Locating a chosen density within crystals that contain selenium

To find which of 13 crystals that contain selenium has a density of 5.1 g/cm³ within 0.1 g/cm³, I calculated the candidates one by one with PET-OMAD-S in UPET.

Each candidate's mean atomic mass is known in advance, as shown in the table below.

```
candidate    structure  mean atomic mass (u)
Hg2SeS              Cm                 128.1
Cd3PbSe4         Pm-3m                 107.5
ZrSnSe4          P-4m2                  87.6
Pb2TeSe         P4/mmm                 155.2
In3AuAs2Se2      P-4m2                 106.2
BePb3SeS3          R3m                 100.7
TlBiTeSe           R3m                 155.0
KLiAg6Se4           Cm                  84.1
Zn6Te2SeS3        P3m1                  68.6
BiSb3Te5Se          Cm                 129.1
SnPb3Se4        P4/mmm                 132.0
Zn2CdSe3          P3m1                  80.0
Cd7Se2S5         I-4m2                  78.9
```

In earlier results for crystals that contain selenium, the ones whose mean atomic mass is higher mostly have a density that is higher. This trend, which I apply only within crystals that contain selenium, guided the choice. The density of KLiAg6Se4, the first candidate, is 6.2 g/cm³. Because this is too high, I picked Zn6Te2SeS3 next, with a lower mean atomic mass (68.6 u). The calculation yields 5.0 g/cm³. This crystal is therefore the one I was looking for.